Among 14 crystals that contain barium, which one has a formation energy close to -0.561 eV/atom? We accept anything within 0.100 eV/atom. Each run is an RPA@r2SCAN calculation in VASP. The geometries were fixed in advance. They had been relaxed with r2SCAN.

One thing is known in advance: the mean atomic mass. This table gives it for each candidate.

| candidate | mean atomic mass (u) |
|---|---|
| BaNbO3 (cubic perovskite) | 55.65 |
| BaSi2 (CdI2 type) | 64.50 |
| BaAsH (R3m) | 71.09 |
| BaPbO3 (cubic perovskite) | 78.51 |
| BaTiS3 (cubic perovskite) | 56.28 |
| BaGeO3 (cubic perovskite) | 51.59 |
| BaGe2 (CdI2 type) | 94.20 |
| BaSn5 (P6/mmm) | 121.81 |
| BaTiS3 (P4mm) | 56.28 |
| Ba2SiGeN4 (I-4) | 53.93 |
| BaTiO3 (P4mm) | 46.64 |
| BaAs (P-6m2) | 106.13 |
| BaSbH (R3m) | 86.70 |
| BaSr3O4 (Pm-3m) | 58.02 |

Earlier results for crystals that contain barium show a trend. Those with a higher mean atomic mass mostly have a higher formation energy. We use this to guide the choice.

First up is BaGeO3, which gives -2.361 eV/atom.

The result is too low, so the next mean atomic mass should be higher. BaGe2 has 94.20 u. It gives -0.562 eV/atom.

That is close enough to the target. This crystal is the one, and it took two runs to find.